Films that contain niobium screened for a target density of states near the Fermi level

Target: density of states near the Fermi level of 0.670 states/eV per atom, within 0.020 states/eV per atom, among 11 films that contain niobium. Method PBE, program unnamed, one candidate per run. For reference, the mean nearest-neighbour distance of each candidate, known from previous calculations, is tabulated here.

```
candidate         crystal structure                     film  mean nearest-neighbour distance (Å)
NbMnGe2Sn2(100)                   –   8 Å, Sn at the surface                                 2.68
YNbBe2Si2(11-20)              P-3m1                    3.7 Å                                 2.36
HfNbAlC(10-10)                P-3m1                   13.9 Å                                 2.35
Nb4PC2S(11-20)                P-6m2                    5.0 Å                                 2.24
TaNb2N3(10-10)                    –   8 Å, Ta at the surface                                 2.15
NbMo2CN2(11-20)                P3m1                    8.8 Å                                 2.11
Nb2CN(11-20)                   R-3m                    9.5 Å                                 2.11
Nb2AlC(10-10)              P6_3/mmc                    8.1 Å                                 2.30
Hf3NbCdPt(100)                    –  12 Å, Nb at the surface                                 2.78
NbMo(010)                      Cmmm                    6.9 Å                                 2.74
ZrHf2NbSi4(100)                   –  11 Å, Nb at the surface                                 2.62
```

Earlier results for films that contain niobium show that those with a larger mean nearest-neighbour distance mostly have a higher density of states near the Fermi level. This trend, which holds for films that contain niobium, was used to guide the choice.

Starting with Hf3NbCdPt(100), a density of states near the Fermi level of 1.135 states/eV per atom is obtained. To bring the value down, Nb4PC2S(11-20) is calculated (mean nearest-neighbour distance 2.24 Å, smaller): 0.541 states/eV per atom. By the linear estimate, the mean nearest-neighbour distance should be about 2.36 Å. Nearest among the remaining crystals: YNbBe2Si2(11-20), 2.36 Å, giving 0.821 states/eV per atom. The target corresponds, by a straight line through the two latest results, to a mean nearest-neighbour distance of about 2.30 Å. Nb2AlC(10-10) is closest at 2.30 Å. It gives 0.666 states/eV per atom. This result meets the target of 0.670 states/eV per atom, so the crystal sought has been found, after four runs.